I wanted to find the biaxial strain in the (110) plane at which KTi2PC (P4mm) has a volume per atom of 20.67 Å³, give or take 0.04 Å³, and used PBEsol in the unnamed plane-wave code to get there. Runs are only possible at -2.25, -1.5, -0.75 and 0 %, so I'll stick to those.

I started at 0 % and got 21.47 Å³. The result so far is too high, and stretching a crystal usually gives it more volume. That points to -0.75 %, and the run there gave 21.21 Å³.

Fitting a straight line to the last two points puts the target near -2.31 %, so I ran the closest available setting, -2.25 %, and got 20.69 Å³. Since this is within the tolerance, I ended the search here.